# Finding the biaxial strain in the (0001) plane that gives Al3CoNi (R3m) a target density

For Al3CoNi (R3m), find the biaxial strain in the (0001) plane that gives a density of 5.087 g/cm³, to within 0.010 g/cm³. You compute each setting with PBEsol in VASP. For this task, you pick your runs from -3, -2, -1 and 0 % and from nothing else.

Run one uses 0 % and returns 4.969 g/cm³. The current value is too low. From physics we know that stretching a crystal usually lowers its density, so -2 % is the sensible next choice. It yields 5.058 g/cm³. A straight line through the two latest points meets the target at roughly -2.7 %. At -3 %, the nearest setting, the result is 5.112 g/cm³. None of the available settings works. The results for -3 % and -2 % enclose the target of 5.087 g/cm³, and both lie outside the tolerance. Of the two, -3 % comes closest with 5.112 g/cm³. A linear estimate places the target at about -2.5 %.